Which of 13 crystals that contain scandium has a Debye temperature of 1019.4 K, to within 20.0 K? We calculate the Debye temperature with PET-OMAD-S+D3(BJ) in UPET, one candidate at a time. We start from values of volume per atom that were already calculated for every candidate:

<table>
<tr><th>candidate</th><th>structure</th><th>volume per atom (Å³)</th></tr>
<tr><td>ScIn2N3</td><td>Cmc2_1</td><td>14.743</td></tr>
<tr><td>YSc5GaN7</td><td>Cm</td><td>11.118</td></tr>
<tr><td>Sc6AlN7</td><td>R-3m</td><td>10.456</td></tr>
<tr><td>Sc2Ga3InN6</td><td>P-3m1</td><td>10.283</td></tr>
<tr><td>YScAl2N4</td><td>R-3m</td><td>10.225</td></tr>
<tr><td>Sc3AlN4</td><td>Pm-3m</td><td>10.306</td></tr>
<tr><td>ScAlN2</td><td>P4/mmm</td><td>9.669</td></tr>
<tr><td>YSc2N3</td><td>I4/mmm</td><td>11.982</td></tr>
<tr><td>ScAl4GaN6</td><td>Cm</td><td>10.982</td></tr>
<tr><td>YScGa2N4</td><td>R-3m</td><td>10.765</td></tr>
<tr><td>YSc4N5</td><td>Immm</td><td>11.502</td></tr>
<tr><td>ScGa2In3As6</td><td>Cm</td><td>25.415</td></tr>
<tr><td>ScGa5N6</td><td>P3m1</td><td>11.623</td></tr>
</table>

Among crystals that contain scandium, a larger volume per atom has mostly gone together with a lower Debye temperature in earlier results, and this guides our choice.

The search opens with YSc2N3. Its Debye temperature is 786.8 K. Too low, then, and so the next candidate should have a smaller volume per atom. We take ScAlN2 (9.669 Å³) and find 1031.1 K. This value is within the tolerance, so this crystal is the one we wanted.